The question was what biaxial strain in the (001) plane brings the volume per atom of WO3 (P4/ncc) to 13.352 Å³, give or take 0.040 Å³. I searched for the answer with r2SCAN in the unnamed plane-wave code. Any run I do has to be at one of -2, -1, 0, +1 and +2 %, as no other settings are possible.

My first run, at 0 %, gave 13.537 Å³. The value so far was too high. Since stretching a crystal usually gives it more volume, I knew which side to go to, and the next run at -1 % gave 13.326 Å³. This meets the target of 13.352 Å³ within the tolerance, and I ended the search after two runs.